We want the volume per atom of WMoO6 (P4/mmm) at 13.698 Å³, within 0.020 Å³, and need the pressure that gets us there. Method: PET-OMAD-S, program: UPET. The available settings are limited to 0, 2.5, 5 and 7.5 GPa, and the answer must be sought among these.

We started at 5 GPa and got 13.421 Å³. 0 GPa is the next setting to try, since the current value is too low and pressure lowers the volume per atom. It comes out at 13.708 Å³. This falls within the tolerance of the target, and the search ends after two runs. Between the runs, interpolation gives about 0.17 GPa for exactly 13.698 Å³.